The task is to pick, from 11 crystals of space group P3m1, a crystal whose band gap is 1.31 eV, give or take 0.20 eV. Each candidate is calculated in turn with r2SCAN, using the unnamed code.

For each candidate, the volume per atom is already known from earlier calculations. The table that follows lists them.

| candidate | volume per atom (Å³) |
|---|---|
| MgBe2Te3 | 26.1 |
| ScAl7N8 | 10.9 |
| GaAl3N4 | 10.7 |
| Si3Ge | 20.7 |
| AlGa7N8 | 11.3 |
| Ga4AsP3 | 20.9 |
| BN | 6.0 |
| ZrSeS | 25.3 |
| TiTeSe | 26.0 |
| BiTeBr | 36.5 |
| Al2InN3 | 12.1 |

Among crystals of space group P3m1, a larger volume per atom mostly goes together with a smaller band gap, as earlier results show. This gives us a useful hint for choosing the next candidate.

1. We begin the search with ZrSeS. The result is 1.02 eV.
2. Too low. So the next pick has a smaller volume per atom. Ga4AsP3, with 20.9 Å³, gives 1.40 eV.

This matches the target of 1.31 eV, so this crystal is the one we were looking for. The search took two runs.